**Target formation energy: a search over crystals of space group Aem2**

Target: a formation energy of −3.2304 eV/atom, within 0.0100 eV/atom, among 8 crystals of space group Aem2. Candidates are computed one by one using PBEsol in VASP 6.6.1.

Each candidate's volume per atom, from earlier calculations:

```
candidate,volume per atom (Å³)
ZnCd2HgSe2S2,25.085
CdAg2SnTe2Se2,30.038
CdGeAs2,25.238
GaAgTeS,25.231
GaCuTeS,22.401
Cu2ZnSnS4,19.635
LaLuMgO4,12.676
GaAuTeS,24.981
```

Among crystals of space group Aem2, a larger volume per atom has mostly gone with a higher formation energy in earlier results. The choice follows this.

The search begins with GaCuTeS, at −0.3358 eV/atom.

Too high. Next is LaLuMgO4, with the smaller volume per atom of 12.676 Å³, giving −3.2325 eV/atom.

This lies close enough to the target of −3.2304 eV/atom, which makes this crystal the answer.